Locating the biaxial strain in the (001) plane at which Al2CuAgSe4 (I-4) reaches a set band gap

Find the biaxial strain in the (001) plane for which the band gap of Al2CuAgSe4 (I-4) is 0.97 eV, to within 0.01 eV. The band gap comes from PBEsol calculations in GPAW. The available settings are -2, -1, 0, +1 and +2 %. There are no runs at any other setting.

First run, at 0 %: 0.90 eV. That is too low, and one run does not tell us which way to go. So a second run at +1 %: it gives 0.87 eV.

Draw a straight line through the last two points: it hits the target near -2.3 %. We take -2 %, the closest setting, and get 0.96 eV. That meets the target of 0.97 eV within the tolerance, which ends the search.